We ask at which biaxial strain in the (001) plane the strain normal to the plane of ScBN2 (C2/m) reaches -1.33 %, within 0.30 %, and answer with PBE calculations in VASP 6.6.1. Runs are available at -2.4, -1.2, +1.2 and +2.4 % and at no other setting, so the answer must be one of these.

Our first setting is -1.2 %. It gives 1.35 %.

The value so far is too high. Since a crystal that is stretched in a plane usually gets thinner across it, we move to +2.4 %, which gives -2.39 %.

If we draw a straight line through the last two results, it hits the target near +1.4 %. At +1.2 %, the nearest setting, we obtain -1.22 %.

We are now within the tolerance, so no further run is needed. The search takes three runs in total.